**Choosing from crystals of space group R-3m that contain iodine by mean nearest-neighbour distance**

Among 10 crystals of space group R-3m that contain iodine, the aim is one with a mean nearest-neighbour distance of 2.9917 Å, within 0.0300 Å. Candidates are calculated one after another with PBEsol in VASP 6.6.1. The table gives the known mean atomic mass of each candidate.

```json
[
  {"candidate": "Cd2AsI", "mean atomic mass (u)": 106.66},
  {"candidate": "RbKI2O8", "mean atomic mass (u)": 42.20},
  {"candidate": "Cu2PI", "mean atomic mass (u)": 71.24},
  {"candidate": "Mg2PI", "mean atomic mass (u)": 51.62},
  {"candidate": "KICl2", "mean atomic mass (u)": 59.22},
  {"candidate": "Ag5I2N", "mean atomic mass (u)": 100.89},
  {"candidate": "Cs2Cd2I3Br3", "mean atomic mass (u)": 111.11},
  {"candidate": "Sr2PI", "mean atomic mass (u)": 83.28},
  {"candidate": "Ni2PI", "mean atomic mass (u)": 68.81},
  {"candidate": "CuAgI2", "mean atomic mass (u)": 106.30}
]
```

In earlier results for crystals of space group R-3m that contain iodine, the mean nearest-neighbour distance was mostly larger where the mean atomic mass was higher. I took this as the guide for the search. First candidate: Ni2PI, giving 2.3977 Å. That is too low, so the next candidate has a higher mean atomic mass: Cd2AsI, at 106.66 u. It gives 2.8641 Å. Too low. I moved to a higher mean atomic mass with Cs2Cd2I3Br3 (111.11 u), which gives 3.0696 Å. No crystal was found. Given the results so far and the rule that set the order of the search, the window for the mean atomic mass is 106.66 u to 111.11 u. None of the remaining candidates lies in that window. The closest result: Cs2Cd2I3Br3, with 3.0696 Å.